The aim is to find the biaxial strain in the (001) plane at which ZrSiO4 (I4_1/a) has a band gap of 4.190 eV, within 0.007 eV. Method: PBE in VASP 6.6.1. The search is limited to -1, -0.5, 0, +0.5 and +1 %, as runs at other settings are not possible.

The search starts at 0 %, with a result of 4.173 eV. This falls short of the target. To find the direction, a second run is made at −0.5 %. The result is 4.209 eV. The search ends without a match. The target of 4.190 eV falls between the results for −0.5 % and 0 %, which are adjacent settings, and both miss the tolerance. 0 % comes closest at 4.173 eV. Linear interpolation puts the target near −0.24 %.